Task: among 10 crystals that contain silicon, find one with a density of 5.93 g/cm³, within 0.08 g/cm³. Method: r2SCAN. Program: the unnamed code. One candidate per run.

For every candidate, the mean atomic mass is known in advance. It is listed below.

```
candidate    structure  mean atomic mass (u)
Pd3Pt3Si2Ge         Pm                   115
CoNi3Si8        I4/mmm                    38
TaVSi2P2          P4mm                    58
MoSiC2            P3m1                    37
YNi2Si2         I4/mmm                    52
Pd3PtSi8         Pm-3m                    62
Ca2SiGeN4          I-4                    30
CoNi3Si8          Cmmm                    38
SiGe4Pb3         P-43m                   118
Zr2TiSiO8         Cmm2                    32
```

Guide for the search: in earlier results for crystals that contain silicon, the density is mostly higher where the mean atomic mass is higher.

The first candidate, Ca2SiGeN4, gives 3.92 g/cm³.

This is too low. The next choice is YNi2Si2, whose mean atomic mass is higher, at 52 u. It gives 5.89 g/cm³.

With 5.89 g/cm³, YNi2Si2 meets the target. The search ends after two runs.